Screening crystals that contain aluminium for a given Debye temperature

Which of these 13 crystals that contain aluminium has a Debye temperature of 615 K, within 20 K? We calculate the Debye temperature with PBE in VASP 6.6.1, one candidate at a time. We do know one thing in advance: the mean atomic mass of each candidate, listed below.

```
candidate            mean atomic mass (u)
TiAl2PbO6 (P4/mmm)                  40.50
Al3InAs4 (P-43m)                    61.93
AlGaIn2S6 (R3)                      51.87
Al5As4P (Imm2)                      46.56
AlGaSbAs (P3m1)                     73.35
AlB2P3 (Imm2)                       23.59
AlGa2InO6 (Cm)                      37.72
CsAlSO (Imma)                       51.99
Al4InSb5 (Imm2)                     83.15
ScAl2 (cubic Laves)                 32.97
Sc2AlGaN4 (P-1)                     30.33
GaAlN2 (R3m)                        31.18
AlGaIn2Sb4 (Cm)                    101.67
```

Among crystals that contain aluminium, a higher mean atomic mass has mostly gone with a lower Debye temperature in earlier results. This tells us where to look first.

For AlGaIn2S6, our first candidate, the calculation gives 316 K.

To bring the result up, we pick a crystal with a lower mean atomic mass, namely AlB2P3 at 23.59 u. The calculation gives 794 K.

A straight line through the last two results puts the target at a mean atomic mass of about 34.18 u. Of the candidates left, ScAl2 comes nearest, with 32.97 u, and it gives 598 K.

That is within the tolerance, so this crystal is the one we wanted.